Using PBE0 in Quantum ESPRESSO 7.5, I searched for the pressure at which the calculated band gap of ZrO2 (fluorite) equals 5.87 eV to within 0.01 eV. Before these calculations, I had relaxed all structures with PBEsol. Calculations can be carried out only at the following settings: 0, 3, 6, 9 and 12 GPa.

My first run used 0 GPa and gave a value of 5.80 eV. My first run, at an end of the range of settings, fell short of the target. With every remaining setting on one side of it, I continued with 3 GPa and obtained 5.84 eV. A linear estimate from the last two runs places the target near 5.3 GPa. I therefore ran at 6 GPa, the closest setting available, and obtained 5.87 eV. This is close enough to 5.87 eV to fall within the tolerance, so no further runs were needed.